## Locating a wanted mean nearest-neighbour distance among crystals that contain tellurium

I ask which of 16 crystals that contain tellurium has a mean nearest-neighbour distance of 2.535 Å, within 0.020 Å, and calculate the mean nearest-neighbour distance for one candidate at a time with PBE+D3(BJ) in VASP. The table below gives the known mean atomic mass of all candidates.

```json
[
  {"candidate": "W4TeS7 (Cm)", "mean atomic mass (u)": 91},
  {"candidate": "Pt3Te2Se4 (C2/m)", "mean atomic mass (u)": 128},
  {"candidate": "InTe (NiAs type)", "mean atomic mass (u)": 121},
  {"candidate": "GaIn3Te2Se2 (Cm)", "mean atomic mass (u)": 103},
  {"candidate": "HfTe2 (P6_3mc)", "mean atomic mass (u)": 145},
  {"candidate": "Sn4TeSe6S (Pm)", "mean atomic mass (u)": 92},
  {"candidate": "Mg2Cd2TeS3 (P3m1)", "mean atomic mass (u)": 62},
  {"candidate": "MnBi2Te2Se2 (R3m)", "mean atomic mass (u)": 127},
  {"candidate": "BiSbTe3 (P2/m)", "mean atomic mass (u)": 143},
  {"candidate": "TaW3Te2S6 (P-6m2)", "mean atomic mass (u)": 98},
  {"candidate": "Bi3Te2S (P-3m1)", "mean atomic mass (u)": 152},
  {"candidate": "W2Mo2Te5Se3 (Pm)", "mean atomic mass (u)": 120},
  {"candidate": "Bi4Te3Se3 (P2/m)", "mean atomic mass (u)": 146},
  {"candidate": "In2Sb2Te5Se (Pm)", "mean atomic mass (u)": 119},
  {"candidate": "WMoTe3S (Cm)", "mean atomic mass (u)": 116},
  {"candidate": "V2Te2SeS (P3m1)", "mean atomic mass (u)": 78}
]
```

Among crystals that contain tellurium, a higher mean atomic mass has mostly gone with a larger mean nearest-neighbour distance in earlier results. I let this guide which candidate to try.

1. A first calculation, for InTe, gives a mean nearest-neighbour distance of 3.108 Å.
2. That is too high, so I turn to a crystal with a lower mean atomic mass: Mg2Cd2TeS3, whose mean atomic mass is 62 u. It gives 2.522 Å.

This crystal meets the target of 2.535 Å, so the search ends here.